## Picking a crystal by its volume per atom: a look at crystals of three elements

We are looking for a crystal with a volume per atom of 15.427 Å³, within 0.700 Å³, among 12 crystals of three elements. The volume per atom of each candidate is calculated with SCAN in VASP, one by one. The table below gives the mean atomic mass, which is known for all candidates:

| candidate | structure | mean atomic mass (u) |
|---|---|---|
| La3PbC | Pm-3m | 127.19 |
| InCuO2 | R-3m | 52.59 |
| Sc3GaN4 | R-3m | 32.58 |
| LiNi2Sn | Heusler | 60.76 |
| InHgO2 | P6_3/mmc | 86.85 |
| Mg3PbSe4 | Pm-3m | 74.50 |
| CdPbS2 | R3m | 95.93 |
| Ca2TeS | P4/mmm | 59.95 |
| PdIrGe | P4/nmm | 123.76 |
| TiSiC2 | P6_3mc | 24.99 |
| ScIn3N4 | Pm-3m | 55.68 |
| NbV3O8 | Cmmm | 31.14 |

Past results for crystals of three elements point the way, since a higher mean atomic mass in these crystals has mostly come with a larger volume per atom.

We start with InCuO2, which comes out at 13.675 Å³. The value lies below the target. A crystal with a higher mean atomic mass should help, so LiNi2Sn (60.76 u) is next, giving 12.909 Å³. With LiNi2Sn, the value moved away from the target rather than toward it. The mean atomic mass is a guide, not the whole answer, so we carry on. Since the value falls short, we look for a higher mean atomic mass and choose InHgO2, with 86.85 u. Its result is 15.883 Å³. This is the crystal we were looking for.